This search looks for the share of In replaced by Al at which the band gap of InAgSe2 (I-42d) hits 1.241 eV to within 0.070 eV, using HSE06 as implemented in VASP. The setup allows runs at 0, 25, 50, 75 and 100 % and at nothing in between.

At 75 % the result is 1.905 eV. Too high, but one point says nothing about the direction. A second run at 25 % gives 1.263 eV. That meets the target of 1.241 eV within the tolerance, so no further runs are needed.